To find out which thickness of a film with (110) faces gives GaP (zinc blende) a band gap of 1.166 eV, within 0.010 eV, we carry out a series of PBE calculations in VASP 6.6.1. Calculations are available only at the following settings: 3.9, 7.8, 11.7 and 15.6 Å.

The search opens with a run at 11.7 Å, which gives 1.205 eV. Since the result is too high and one point says nothing about the trend, we add a run at 7.8 Å. It gives 1.294 eV. The last step went the wrong way, so we go to the other side, to 15.6 Å, which gives 1.171 eV. The result lies within the tolerance of the target value, so no further runs are needed.